Searching crystals that contain tin for a chosen elastic constant C11

Among 11 crystals that contain tin, we look for an elastic constant C11 of 138.6 GPa, within 6.0 GPa. Calculations with PET-OMat-S in UPET 0.3.1 handle one candidate at a time. The following table shows the mean nearest-neighbour distance of each candidate. These values come from earlier calculations.

| candidate | structure | mean nearest-neighbour distance (Å) |
|---|---|---|
| ZrSn3S8 | R-3m | 2.599 |
| CaHfAg2Sn4 | P4/mmm | 3.132 |
| CoAg2Sn | P4/nmm | 2.727 |
| Si6Ge7Sn | R3 | 2.435 |
| Cr3Sn | P6_3/mmc | 2.465 |
| Mg4CdSnO6 | P-3m1 | 2.197 |
| SiSn2Pb5 | P3m1 | 2.877 |
| CdSnS2 | R-3m | 2.813 |
| Zn2SnAsP | P4mm | 2.593 |
| Hf2SiSnO8 | I-4m2 | 1.851 |
| Ta2CoCuSn2 | P3m1 | 2.621 |

Past calculations on crystals that contain tin point to a trend. A larger mean nearest-neighbour distance mostly comes with a lower elastic constant C11. This guides the choice of candidates.

Starting with Hf2SiSnO8, we get 212.0 GPa. The result is too high. The next pick is Mg4CdSnO6, with a larger mean nearest-neighbour distance of 2.197 Å. It returns 224.6 GPa. Against expectation, the result for Mg4CdSnO6 drifts away from the target. So the mean nearest-neighbour distance is only part of the picture. The search carries on. To bring the result down toward the target, we choose a larger mean nearest-neighbour distance: ZrSn3S8 with 2.599 Å, giving 73.7 GPa. By a linear estimate, the target sits at a mean nearest-neighbour distance of about 2.426 Å. The best match left is Si6Ge7Sn, whose mean nearest-neighbour distance is 2.435 Å. The calculation gives 137.5 GPa. That makes this crystal the answer. It took four runs to find it.